We're looking among 13 crystals of space group R-3 that contain oxygen for one with a formation energy of -2.5302 eV/atom, to within 0.0900 eV/atom. We work through them one by one, using LDA in VASP 6.6.1.

Earlier calculations give us the mean nearest-neighbour distance for each candidate, listed here:

| candidate | mean nearest-neighbour distance (Å) |
|---|---|
| MnAuC2O6 | 1.469 |
| MnCoC2O6 | 1.446 |
| Li2TiMoO6 | 1.914 |
| AlAuC2O6 | 1.462 |
| ScInO3 | 2.058 |
| MgSnO3 | 2.028 |
| AlCuC2O6 | 1.437 |
| CoNiC2O6 | 1.435 |
| CaMg3O8 | 1.682 |
| Sc3AlO6 | 1.971 |
| AlAgC2O6 | 1.457 |
| Na2TaNbO6 | 2.040 |
| ScAlO3 | 1.906 |

Here's a helpful pattern: among crystals of space group R-3 that contain oxygen, the mean nearest-neighbour distance and the formation energy tend to move in opposite directions. A larger mean nearest-neighbour distance mostly means a lower formation energy.

Our first calculation is for AlCuC2O6, and it gives -1.8931 eV/atom. Since the result is above the target, we pick CaMg3O8 with its larger mean nearest-neighbour distance of 1.682 Å. That gives -2.1688 eV/atom. A straight line through the last two results puts the target at a mean nearest-neighbour distance of about 2.003 Å. The closest remaining candidate is MgSnO3, at 2.028 Å, and it gives -2.4876 eV/atom. That's within the tolerance of the target, so we have found our crystal.